# Finding the biaxial strain in the (001) plane that gives KCoO2 (P4/nmm) a chosen density

For KCoO2 (P4/nmm), we search for the biaxial strain in the (001) plane that brings the density to 3.99 g/cm³, accepting any result within 0.01 g/cm³. All runs use LDA in the unnamed plane-wave code. Runs are available at 0, +1, +2 and +3 % and at no other settings.

We begin at +3 % and obtain 3.96 g/cm³. The value obtained so far is too low. Since stretching a crystal usually lowers its density, the next run uses +2 %, which gives 4.01 g/cm³. Since +2 % and +3 % are neighbours among the available settings and the target of 3.99 g/cm³ lies between their results, there is nothing further to try. Neither result is within the tolerance. The nearer one belongs to +2 %, at 4.01 g/cm³. Interpolating linearly between them, the target would be met at roughly +2.4 %.